The target is a longitudinal speed of sound of 6.6 km/s, with a tolerance of 0.1 km/s, and the candidates are 9 crystals of three elements. Their longitudinal speed of sound is calculated one by one with PET-OMat-S in UPET. The mean atomic mass of every candidate is already known and is listed in the following table.

| candidate | mean atomic mass (u) |
|---|---|
| LaGa5Ir (P4/mmm) | 97.1 |
| TiTa3Co8 (P3m1) | 88.5 |
| CaMg2As2 (P-3m1) | 47.7 |
| CuAg2Sn (Pmn2_1) | 99.5 |
| Mn2FeGe (Ama2) | 59.6 |
| Sr3SeS2 (P-3m1) | 67.7 |
| TiTaC (R3m) | 80.3 |
| Ga6PN5 (P3m1) | 43.3 |
| HfTi2N3 (C2/m) | 52.7 |

For crystals of three elements, it is known from earlier results that the mean atomic mass and the longitudinal speed of sound mostly move in opposite directions: those with a higher mean atomic mass tend to have a lower longitudinal speed of sound. This served as a guide in choosing. The first candidate is TiTaC, and its longitudinal speed of sound comes out as 4.9 km/s. This is too low, so a crystal with a lower mean atomic mass is tried next: CaMg2As2, whose mean atomic mass is 47.7 u. It gives 5.4 km/s. The value falls short of the target, and the search therefore moves to a lower mean atomic mass. For Ga6PN5, with a mean atomic mass of 43.3 u, the result is 6.6 km/s. This crystal therefore meets the target of 6.6 km/s, and no further candidates need to be examined.